Among 11 crystals that contain germanium, one with a volume per atom of 18.400 Å³ ± 0.700 Å³ is to be found. PET-OMat-S+D3(BJ) calculations in UPET are made for one candidate at a time.

Known values of mean atomic mass for all candidates are given in the following table.

\begin{tabular}{lrr}
\hline
candidate & structure & mean atomic mass (u) \\
\hline
MgGeO3 & R-3 & 29 \\
TiSiGeN4 & Cm & 29 \\
GeSnS4 & I4\_1/a & 53 \\
SrAlGeH & P3m1 & 47 \\
ZnCu2GeTe4 & I-42m & 97 \\
GeSnBi4Te8 & Cm & 146 \\
MgGeP2 & Pna2\_1 & 40 \\
ZnGeP2 & Pna2\_1 & 50 \\
GeSnSb4Se8 & Cm & 94 \\
Zr3Si2GeN8 & C2 & 37 \\
Cd2GeSnP4 & Aem2 & 68 \\
\hline
\end{tabular}

The candidates were chosen with the help of a trend seen in earlier results for crystals that contain germanium: where the mean atomic mass is higher, the volume per atom is mostly larger as well.

Zr3Si2GeN8 is calculated first, and its volume per atom comes out as 12.132 Å³.

Too low a value is found, so the search moves to a higher mean atomic mass. For Cd2GeSnP4, with 68 u, 23.796 Å³ is obtained.

The linear estimate from the last two results is a mean atomic mass of about 54 u. The remaining candidate nearest to that is GeSnS4, at 53 u, and it gave 23.602 Å³.

Too high a value is found, so the search moves to a lower mean atomic mass. For SrAlGeH, with 47 u, 18.759 Å³ is obtained.

The search is complete at this point. The crystal sought is this one, found after four runs.